Among 9 hafnium-doped crystals that contain zinc, which one has a change in volume per atom of -2.9 % to within 0.2 %? We calculate the change in volume per atom with r2SCAN in the unnamed plane-wave code, taking one candidate at a time. For each candidate, the distance to the site's neighbours is already known from earlier calculations, and we list it below.

| candidate | crystal structure | defect | mean distance to neighbours (Å) |
|---|---|---|---|
| ZnTe | zinc blende | Hf-doped, cell of 32 atoms | 2.7980 |
| Cu2ZnSnSe4 | I-42m | Hf-doped, cell of 40 atoms | 2.5352 |
| ZnCuAgSnSe4 | I-4 | Hf-doped, cell of 32 atoms | 2.5333 |
| InGaZnO4 | R3m | Hf-doped, cell of 49 atoms | 2.1131 |
| BaMg2Zn2Si3 | P-4m2 | Hf-doped, cell of 32 atoms | 3.2889 |
| ZnS | wurtzite | Hf-doped, cell of 36 atoms | 2.4787 |
| ZnWO4 | P2/c | Hf-doped, cell of 24 atoms | 2.0899 |
| La2Zn17 | R-3m | Hf-doped, cell of 38 atoms | 3.2319 |
| Cu2ZnSnS4 | I-4 | Hf-doped, cell of 40 atoms | 2.4068 |

For hafnium-doped crystals that contain zinc, earlier results indicate that the change in volume per atom is mostly smaller where the distance to the site's neighbours is larger. The choice of candidates follows this trend. For Hf-doped Cu2ZnSnS4, the first candidate, the calculation yields 2.4 %. Since the value is too high, we choose Hf-doped BaMg2Zn2Si3, which has a larger distance to the site's neighbours of 3.2889 Å. The calculation yields -3.9 %. From a straight line through the two latest results, the target should be near a distance to the site's neighbours of 3.1489 Å. The nearest candidate left is Hf-doped La2Zn17, at 3.2319 Å, with a result of -2.8 %. This crystal therefore meets the target of -2.9 % within the tolerance, and the search ends after three runs.